The question is at which share of Mg replaced by Zn the band gap of MgO (rock salt) reaches 0.97 eV, within 0.06 eV. I answer it with PBEsol calculations in VASP 6.6.1. The set of settings I can compute is fixed to 0, 25, 50, 75 and 100 %, and no other setting can be checked.

At 0 %, the first calculation yields 4.65 eV. I began at the extreme setting of the range. That result was above the target, which leaves only the settings on one side. With 25 % I get 2.19 eV. The last change was correct in direction but insufficient. The run at 75 % gives 1.10 eV. The direction was right, but the step too short. At 100 %, further on, the result is 0.81 eV. Result of the search: no setting qualifies. The target of 0.97 eV sits between the values from 75 % and 100 %, two neighbouring settings, and both miss the tolerance. The best I have is 75 %, at 1.10 eV. A straight line through both results crosses 0.97 eV at about 86 %.